The shear strain between [010] and [001] at which NiPtGe2 (Pmn2_1) reaches a target mean nearest-neighbour distance

The aim of this experiment is to find the shear strain between [010] and [001] at which NiPtGe2 (Pmn2_1) has a mean nearest-neighbour distance of 2.456 Å, with a tolerance of 0.001 Å. The runs use PET-OMat-S in UPET. The possible settings for a run are limited to 0, +1.8, +3.6 and +5.4 %, so the answer has to be found among these values.

We begin at 0 %, which yields 2.458 Å. The value obtained at the extreme setting used first is too high. This leaves only the settings on one side to be examined, beginning with +3.6 %, for which the calculation gives 2.452 Å. Assuming a straight-line dependence through the last two runs, the target would be met at about +1.2 %. At +1.8 %, the nearest available setting, the result is 2.456 Å. This value satisfies the tolerance, so the protocol stops at this point.